For ScAlN2 (R-3m), the biaxial strain in the (10-10) plane giving a strain normal to the plane of 0.23 % (within 0.05 %) is determined by PBEsol calculations in Quantum ESPRESSO 7.5. Calculations are available only at -1, -0.5, +0.5 and +1 %.

Starting at +0.5 %, the result is -0.26 %.

As the value is too low and a crystal that is stretched in a plane usually gets thinner across it, the next run uses -1 %. The result is 0.54 %.

A straight line through the two latest results meets the target near -0.42 %, so -0.5 % is run next. It gives 0.26 %.

This satisfies the target within tolerance, and the search ends.